Screening crystals of space group P1 for a wanted bulk modulus

The task is to find, among 8 crystals of space group P1, a crystal with a bulk modulus of 43.83 GPa, to within 6.00 GPa, calculating one candidate at a time with PET-OMat-S in UPET. Each candidate's mean nearest-neighbour distance is already known from earlier calculations, and the table below lists them:

| candidate | mean nearest-neighbour distance (Å) |
|---|---|
| Si9Ge3N16 | 1.751 |
| Sc2Al2GaInN6 | 2.095 |
| Al2In4As5P | 2.510 |
| Mg4ZrSi2SnN8 | 1.880 |
| Zn3CdHg2S6 | 2.414 |
| Si20Ge2SnPb | 2.393 |
| Al7Sb3AsP3 | 2.464 |
| Sr4Ca2Li3Pt3 | 2.841 |

We lean on earlier results for crystals of space group P1 here, which show that those with a larger mean nearest-neighbour distance mostly have a lower bulk modulus.

1. The first candidate is Mg4ZrSi2SnN8, with a bulk modulus of 138.90 GPa.
2. The value lies above the target. A crystal with a larger mean nearest-neighbour distance should help, so Zn3CdHg2S6 (2.414 Å) is next, giving 58.47 GPa.
3. A straight line through the last two results puts the target at a mean nearest-neighbour distance of about 2.511 Å. Among the candidates left, Al2In4As5P comes nearest with 2.510 Å, and it gives 55.59 GPa.
4. The result is too high, so a crystal with a larger mean nearest-neighbour distance comes next: Sr4Ca2Li3Pt3, with a mean nearest-neighbour distance of 2.841 Å. It gives 20.08 GPa.

So here is where the search ends up. Going by the results so far and the rule we used to steer it, the crystal we want should have its mean nearest-neighbour distance somewhere between 2.510 Å and 2.841 Å, but none of the untried candidates falls in that window. After four runs, the closest we got was the value of Al2In4As5P, at 55.59 GPa.